Target: a band gap of 3.13 eV for GaN (wurtzite), within 0.02 eV. The setting varied is biaxial strain in the (11-20) plane, and the band gap is calculated with HSE06@PBE using GPAW 26.7.0. The crystal structures had been relaxed with PBE before these calculations. Only the following settings can be checked: -3, -1.5, 0, +1.5 and +3 %.

Starting at 0 % yields 2.94 eV.

A second point is needed to find the direction, as the value is too low. At +1.5 % it is 2.66 eV.

From the last two points, a linear estimate places the target at about -1.0 %. The run at -1.5 %, the closest setting, returns 3.08 eV.

Not far enough yet. At -3 %, one step further, the result is 3.19 eV.

Between -3 % and -1.5 %, which are adjacent settings, the results straddle the target of 3.13 eV. Neither falls within tolerance, so the search stops with no setting found. -1.5 % comes closest with 3.08 eV, and a straight line between the two results gives roughly -2.2 %.